Finding the pressure that gives Al4GaP5 (Imm2) the volume per atom we want

Here is how I looked for the pressure that brings the volume per atom of Al4GaP5 (Imm2) to 20.076 Å³, within 0.020 Å³. All runs used PBEsol in VASP 6.6.1. Only 0, 0.5, 1 and 1.5 GPa are available as settings for these runs.

I started at 0 GPa, which gave 20.401 Å³. With the current value too high, and given that pressure lowers the volume per atom, the sensible next step was 0.5 GPa. It produced 20.285 Å³. The last two runs, joined by a straight line, point to roughly 1.40 GPa. I used 1.5 GPa, the closest available, and it gave 20.063 Å³. Since that falls inside the tolerance, no further runs were needed. In total it took three runs.